### The band gap of crystals of three elements and the choice of a candidate

Calculations with mBJ in VASP, made for one candidate at a time, are to find which of 11 crystals of three elements has a band gap of 1.195 eV, within 0.200 eV. All structures used here had first been relaxed with PBE.

For all candidates, the mean atomic mass is known beforehand. It is listed below.

| candidate | structure | mean atomic mass (u) |
|---|---|---|
| Sn2TeSe | R-3m | 111 |
| GaInO3 | R32 | 47 |
| Y3AlO6 | Cm | 39 |
| Be4CdSe5 | I-4m2 | 54 |
| Al3GaSb4 | R3m | 80 |
| InAgO2 | R-3m | 64 |
| Ga3InO6 | Cm | 42 |
| Ga2InP3 | Cmc2_1 | 58 |
| Ga2InN3 | R3 | 49 |
| LiGaO2 | Pna2_1 | 27 |
| Hf2GeO6 | C2 | 58 |

For crystals of three elements, previous results indicate that the band gap is mostly smaller where the mean atomic mass is higher. The search uses this to select candidates.

1. Ga2InN3 is taken first, with a result of 1.816 eV.
2. The value exceeds the target, so the search moves to a higher mean atomic mass, taking Be4CdSe5 (54 u). Its result is 3.219 eV.
3. The rule of thumb fails for Be4CdSe5, whose result lies further from the target. Other things besides the mean atomic mass matter, and the search continues. Since the value is too high, Al3GaSb4 is chosen next for its higher mean atomic mass of 80 u. It yields 1.079 eV.

This crystal meets the target, and the search ends after three runs.